Finding the pressure that gives FeCo2Ge (Heusler) the wanted Fermi velocity

This search looks for the pressure that gives FeCo2Ge (Heusler) a Fermi velocity of 3.057 ×10⁵ m/s, within 0.010 ×10⁵ m/s. All runs use PBE in GPAW. The available settings are 0, 2.5, 5, 7.5 and 10 GPa, and no others can be run.

The first result, at 5 GPa, is 2.908 ×10⁵ m/s. That falls short of the target. To see which way to go we need a second run, at 10 GPa, and it gives 2.796 ×10⁵ m/s. A straight line through the last two runs reaches the target at about −1.7 GPa. The nearest available setting is 0 GPa, which gives 3.063 ×10⁵ m/s. The target of 3.057 ×10⁵ m/s is met within the tolerance, and the search ends here.